The task is to find the biaxial strain in the (100) plane at which the band gap of Zn2CdTe3 (C222_1) reaches 1.098 eV, within 0.008 eV. We answer this with revPBE+D3 calculations in SIESTA 5.4.2. Only the settings 0, +0.75, +1.5 and +2.25 % can be used for runs.

The first run, at +2.25 %, gives 1.044 eV.

The first run used the setting at one end of the available range, and its result was too low. That leaves only the settings on one side, so the workflow moves on to +1.5 %, which gives 1.100 eV. Since this is close enough to 1.098 eV, within the tolerance, no further runs are needed. The search took two runs in total.